**Finding a crystal with a set change in volume per atom among cadmium-doped crystals**

Among 11 cadmium-doped crystals, we looked for a change in volume per atom of 0.81 % to within 0.20 %, calculating one candidate at a time with r2SCAN in the unnamed code. From earlier calculations we had the following values of distance to the site's neighbours for the candidates.

```json
[
  {"candidate": "GaIn3SbP3", "crystal structure": "R3m", "defect": "Cd-doped, cell of 32 atoms", "mean distance to neighbours (Å)": 2.626},
  {"candidate": "AlAgO2", "crystal structure": "R-3m", "defect": "Cd-doped, cell of 28 atoms", "mean distance to neighbours (Å)": 2.212},
  {"candidate": "AlGa2In2Sb5", "crystal structure": "R3m", "defect": "Cd-doped, cell of 40 atoms", "mean distance to neighbours (Å)": 2.783},
  {"candidate": "In2Ni3S2", "crystal structure": "R-3m", "defect": "Cd-doped, cell of 28 atoms", "mean distance to neighbours (Å)": 2.786},
  {"candidate": "VO2", "crystal structure": "P4_2/mnm", "defect": "Cd-doped, cell of 24 atoms", "mean distance to neighbours (Å)": 2.193},
  {"candidate": "Lu3GaO6", "crystal structure": "R-3", "defect": "Cd-doped, cell of 40 atoms", "mean distance to neighbours (Å)": 2.198},
  {"candidate": "Si", "crystal structure": "diamond", "defect": "Cd-doped, cell of 54 atoms", "mean distance to neighbours (Å)": 2.518},
  {"candidate": "KZnF3", "crystal structure": "cubic perovskite", "defect": "Cd-doped, cell of 40 atoms", "mean distance to neighbours (Å)": 2.169},
  {"candidate": "LiMg7", "crystal structure": "P-6m2", "defect": "Cd-doped, +0.5% biaxial strain in the (0001) plane, cell of 24 atoms", "mean distance to neighbours (Å)": 3.143},
  {"candidate": "Sc2S3", "crystal structure": "Fddd", "defect": "Cd-doped, cell of 40 atoms", "mean distance to neighbours (Å)": 2.686},
  {"candidate": "TiAl", "crystal structure": "P4/mmm", "defect": "Cd-doped, cell of 32 atoms", "mean distance to neighbours (Å)": 2.889}
]
```

For cadmium-doped crystals, earlier results indicated that the change in volume per atom is mostly smaller where the distance to the site's neighbours is larger. The choice was guided by this. The first candidate was Cd-doped KZnF3, and its change in volume per atom came out as 3.05 %. This was too high, so a crystal with a larger distance to the site's neighbours came next: Cd-doped Si, whose distance to the site's neighbours is 2.518 Å. It gave 0.88 %. This was the crystal we were looking for, so the search ended after two runs.